For AlBiO3 (R3c), the biaxial strain in the (0001) plane is varied until the mean nearest-neighbour distance comes within 0.0010 Å of 1.9673 Å, with each setting calculated in GPAW at the PBEsol level. Runs are restricted to the settings -3, -2, -1 and 0 %.

Starting at 0 %, the first result is 1.9744 Å. Because stretching a crystal usually moves its atoms apart and the current value is too high, −1 % is chosen for the next run. It yields 1.9669 Å. This is within the tolerance around the target of 1.9673 Å, and the search is ended after two runs. Interpolating between the calculated points, the setting for exactly 1.9673 Å is estimated to be about −0.95 %.